Task: find which of 11 crystals that contain gallium has a band gap of 1.014 eV, within 0.100 eV. The band gap is calculated for one candidate at a time with PBEsol in the unnamed code. Each candidate's formation energy, as obtained in earlier calculations, is given here.

| candidate | formation energy (eV/atom) |
|---|---|
| LuYGa2O6 (Imm2) | -2.726 |
| Mg2VGaP4 (I-4) | -0.276 |
| YGaO3 (P6_3cm) | -2.815 |
| GaInSbAs (Cm) | -0.119 |
| Al2GaBiAs2 (P3m1) | -0.154 |
| Ga2AsP (Ima2) | -0.354 |
| CaGaC (P4/nmm) | 0.336 |
| AlGa2SbAs2 (Imm2) | -0.239 |
| Al2GaInSbP3 (P1) | -0.311 |
| AlGaInAs3 (P3m1) | -0.292 |
| GaIn2Sb3 (I-4m2) | -0.077 |

For crystals that contain gallium, the band gap is mostly smaller where the formation energy is higher, according to earlier results. The next candidate is chosen on this basis.

First, YGaO3 is calculated. Its band gap is 3.055 eV.

The result lies above the target, so the search moves to a higher formation energy. Ga2AsP, at -0.354 eV/atom, gives 0.998 eV.

This crystal is the one sought, and the search ends.